# Search for a target transverse speed of sound among crystals that contain tantalum

The search seeks, among 9 crystals that contain tantalum, one with a transverse speed of sound of 3.9 km/s to within 0.1 km/s, calculating each candidate in turn with r2SCAN in the unnamed code.

From earlier calculations, the candidates have the following volumes per atom.

\begin{tabular}{lrr}
\hline
candidate & structure & volume per atom (Å³) \\
\hline
TaMo2 & P-3m1 & 16.3 \\
TaWSi2Ge2 & P4mm & 14.7 \\
TaMo2C2N & P-3m1 & 10.6 \\
Ta2WCN2 & P3m1 & 10.7 \\
TaNbGe & P3m1 & 18.2 \\
Ta3Mo3CN5 & P2 & 10.5 \\
Ta4NbN5 & P-6m2 & 10.8 \\
TaNb2C3 & P-3m1 & 11.2 \\
TaVB4 & Pmma & 8.5 \\
\hline
\end{tabular}

The choice is guided by earlier results for crystals that contain tantalum, in which the transverse speed of sound is mostly lower where the volume per atom is larger.

Calculation begins with Ta4NbN5, whose transverse speed of sound is 4.3 km/s. To lower the result, TaNb2C3, with a larger volume per atom of 11.2 Å³, is calculated next: 4.7 km/s. TaNb2C3 moves the result away from the target, so more than volume per atom matters. To lower the result, TaWSi2Ge2, with a larger volume per atom of 14.7 Å³, is calculated next: 3.9 km/s. The search ends here, as this crystal fulfils the requirement.